This search looks among 10 films with (11-20) faces for an ionisation energy of 4.8 eV, within 0.1 eV, calculating one candidate at a time with PBEsol+D3 in SIESTA 5.4.2. Relaxation of the structures had been done with PBE in advance. Values of the band gap from earlier calculations are collected below for all candidates.

| candidate | crystal structure | film | band gap (eV) |
|---|---|---|---|
| AlGa2AsP2(11-20) | P3m1 | 7.9 Å | 1.198 |
| InCuO2(11-20) | P6_3/mmc | 6.7 Å | 0.298 |
| Zn3CdO4(11-20) | P3m1 | 5.0 Å | 1.457 |
| MgCd4Se5(11-20) | R3m | 4.4 Å | 2.294 |
| Mg2ZnCdO4(11-20) | P3m1 | 8.4 Å | 1.472 |
| AlIn2As2P(11-20) | P3m1 | 6.3 Å | 0.549 |
| InN(11-20) | wurtzite | 5.4 Å | 0.369 |
| ZnCdO2(11-20) | R3m | 3.4 Å | 1.710 |
| Zn2CdO3(11-20) | P3m1 | 10.1 Å | 0.854 |
| MgZnO2(11-20) | P3m1 | 6.6 Å | 2.295 |

Earlier results for films with (11-20) faces show that those with a larger band gap mostly have a higher ionisation energy, and this guides the choice. Starting with Zn3CdO4(11-20), the ionisation energy comes out as 5.7 eV. Too high. Next comes InCuO2(11-20), whose band gap is smaller at 0.298 eV, and it gives 4.8 eV. At 4.8 eV, InCuO2(11-20) meets the target. In total, two runs were made.